This section describes a search for the biaxial strain in the (11-20) plane that brings the volume per atom of Mg3Zn5SeS7 (P3m1) to 20.377 Å³, within 0.040 Å³. All runs use PBEsol in VASP 6.6.1. Runs can be carried out at -2, -1, 0, +1 and +2 % only.

At 0 %, the starting point, the calculation returns 20.824 Å³. The present value is too high. As stretching a crystal usually gives it more volume, the appropriate next setting is -2 %. The calculation at this setting gives 20.401 Å³. The result at -2 %, 20.401 Å³, lies within the tolerance, and the search ends after two runs.